# Search over biaxial strain in the (0001) plane for a target minimum direct gap in Al4C3 (R-3m)

We look for the biaxial strain in the (0001) plane that gives Al4C3 (R-3m) a minimum direct gap of 2.29 eV, to within 0.01 eV, using SCAN in VASP 6.6.1. We can run the calculations only at -1.5, 0, +1.5 and +3 %.

First run at 0 %: 2.34 eV. Above target, direction unknown. Second run at +1.5 %: 2.29 eV. The result falls within the tolerance, and the search ends.